Screening crystals of space group P4/mmm for a target elastic constant C11

We look for a crystal with an elastic constant C11 of 55 GPa, within 8 GPa, among 12 crystals of space group P4/mmm. Each candidate is calculated separately with PET-OMat-S, using UPET 0.3.1.

Previous calculations supply the mean nearest-neighbour distance of all candidates, as shown in the table below.

```
candidate  mean nearest-neighbour distance (Å)
NaLaPI                                    3.03
TiCu2Au                                   2.66
La2GaIn                                   3.32
Li2AlPTe                                  2.54
Zr2NiPt                                   2.82
HgSnTeS                                   2.83
Hf2NiRu                                   2.77
GaTlSeS                                   2.79
TiNbCo6                                   2.53
CuPtTe2                                   2.76
TiTaMo2                                   2.77
In2Rh                                     2.77
```

Previous work on crystals of space group P4/mmm indicates that a larger mean nearest-neighbour distance usually accompanies a lower elastic constant C11. This relation helps decide which candidate to try next.

For Hf2NiRu, the first candidate, the result is 262 GPa.

The value is above the target. The next candidate therefore has a larger mean nearest-neighbour distance: NaLaPI, at 3.03 Å, gives 94 GPa.

The result lies above the target, so the next choice is La2GaIn, with a larger mean nearest-neighbour distance of 3.32 Å. This gives 59 GPa.

This crystal meets the requirement, and the search is complete after three runs.